For Si3Ge4Sn (P-4m2), the minimum direct gap is to be brought to 0.456 eV, within 0.005 eV, by varying the strain along [001] under uniaxial stress. Calculations with r2SCAN in the unnamed code supply the values. No setting other than -1.6, -0.8, 0, +0.8 and +1.6 % is available for a run.

At 0 %, the starting point, the result is 0.491 eV. A second point is needed, as the first is too high and says nothing about the trend. At -1.6 % the value is 0.443 eV. A straight line through the last two runs reaches the target at about -1.17 %. The nearest available setting is -0.8 %, which gives 0.466 eV. No available setting reaches the target of 0.456 eV within the tolerance. It lies between the results for the neighbouring settings -1.6 % and -0.8 %. The closer of these is -0.8 %, which gives 0.466 eV. By linear interpolation, the target would be reached at about -1.15 %.